At which strain along [1-100] under uniaxial stress does the minimum direct gap of WTe2 (P6_3/mmc) reach 1.38 eV, within 0.01 eV? We answer this with HSE06@PBE calculations in GPAW 26.7.0. All structures had been relaxed with rVV10 prior to these calculations. Runs can be carried out only at -0.75, 0, +0.75 and +1.5 %, with no intermediate settings.

The first run, at -0.75 %, gives 1.44 eV.

The first run used a setting at one end of the available range and gave a value above the target, so only settings on one side remain. The next run, at 0 %, gives 1.41 eV.

The last two results, joined by a straight line, meet the target at roughly +0.75 %. At +0.75 %, the nearest setting, the calculation yields 1.38 eV.

This lies within the tolerance, and the search ends after three runs.